To find the pressure that gives ScGaIn2N4 (P3m1) a minimum direct gap of 1.014 eV (within 0.010 eV), we ran a series of PBE calculations in FLEUR. Keep in mind that the calculations are available at 0, 2.5, 5, 7.5 and 10 GPa and at no other settings.

We start at 0 GPa. This gives 0.848 eV. Starting from an extreme setting, the first result was too low. Settings on that side are exhausted by definition, so we move inward to 2.5 GPa. The result there is 0.908 eV. Fitting a straight line to the last two runs gives about 6.9 GPa. The nearest available setting, 7.5 GPa, yields 1.014 eV. That meets the target within the tolerance, which ends the search after three runs.